The question was at which biaxial strain in the (001) plane the strain normal to the plane of NaBiP2Se6 (P2_1) comes to 0.5 %, within 0.1 %. I answered it by calculations with PBE in VASP 6.6.1. The calculations can only be carried out at -1, -0.5, +0.5 and +1 %, so the answer is limited to these settings.

At +1 %, the first calculation gave -0.9 %. It is known that a crystal that is stretched in a plane usually gets thinner across it. As the value was too low, the next run used +0.5 %, and the result was -0.5 %. That moved in the right direction but fell short, so the next run was further on, at -0.5 %, giving 0.5 %. With this result the target is met within the tolerance, after three runs.

The runs described above are listed below in the order in which they were made.

| strain (%) | normal strain (%) |
|---|---|
| 1 | -0.9 |
| 0.5 | -0.5 |
| -0.5 | 0.5 |